**The maximum zone-centre phonon frequency without LO shift as a search criterion across crystals of four elements**

This search covers 14 crystals of four elements. We seek a maximum zone-centre phonon frequency without LO shift of 822 cm⁻¹ within 30 cm⁻¹. Each candidate is calculated in turn with MACE-MPA-0+D3(BJ) in MACE. The mean atomic mass is known for every candidate. It is listed below.

| candidate | structure | mean atomic mass (u) |
|---|---|---|
| Ba2TaBiO6 | Amm2 | 76.06 |
| Al4TeSeS2 | P3m1 | 47.33 |
| Sr2ZrTiO6 | Amm2 | 41.03 |
| Sb3AsTe5Se | Cm | 115.72 |
| LaNbPb2O6 | Amm2 | 74.22 |
| Al2Ga6P7N | Pm | 43.95 |
| AlGa2AsP2 | P3m1 | 50.55 |
| BaSrTeO | P4/mmm | 92.14 |
| SrAl2SnO6 | R32 | 35.63 |
| MgAgPO4 | Cmcm | 32.45 |
| TiSnSeS3 | P3m1 | 56.95 |
| Zr2Hf3Se7S3 | P3m1 | 91.13 |
| Ca2TiSnO6 | P4mm | 34.27 |
| BeCd3Se2S2 | Cmm2 | 71.04 |

Among crystals of four elements, those with a higher mean atomic mass mostly have a lower maximum zone-centre phonon frequency without LO shift, according to earlier results. The search uses this trend.

1. For Al2Ga6P7N, the first candidate, the maximum zone-centre phonon frequency without LO shift is 486 cm⁻¹.
2. Since this is too low, a crystal with a lower mean atomic mass is taken next: Ca2TiSnO6, with a mean atomic mass of 34.27 u, which gives 816 cm⁻¹.

The tolerance is met. The search is complete after two runs.